Finding the share of Na replaced by Li that gives NaI (rock salt) a chosen Young's modulus

At what share of Na replaced by Li does the Young's modulus of NaI (rock salt) reach 32.0 GPa, within 0.7 GPa? We answer this with calculations using PBEsol in VASP. Only the following settings are available for runs: 0, 25, 75 and 100 %.

Starting at 100 %, we find 37.0 GPa. The result at the extreme setting exceeds the target, which leaves settings on a single side. Of these, 75 % is the next to run, and it returns 31.9 GPa. We have reached the target of 32.0 GPa within the tolerance, which ends the search. Interpolated between the runs, the value would equal 32.0 GPa at roughly 75.5 %.